# Finding the biaxial strain in the (110) plane at which Mg2NF (I4_1/amd) reaches a target mean nearest-neighbour distance

The question here is at which biaxial strain in the (110) plane the mean nearest-neighbour distance of Mg2NF (I4_1/amd) reaches 2.1524 Å, within 0.0020 Å. Calculations with PET-OMat-S in UPET are used to answer it. Within this work, runs are possible at -2, -1, 0, +1 and +2 % and at no other settings.

At 0 %, the first run yields 2.1436 Å. It is known that stretching a crystal usually moves its atoms apart. With the present value too low, the next run therefore uses +2 %, which yields 2.1614 Å. The last two runs, joined by a straight line, place the target at about +1.0 %. At +1 %, the nearest setting to that, the result is 2.1524 Å. Since this result is close enough to the target of 2.1524 Å, the search ends.

The table below lists all runs described above, in the order in which they were carried out.

```
strain (%)	mean nearest-neighbour distance (Å)
0	2.1436
2	2.1614
1	2.1524
```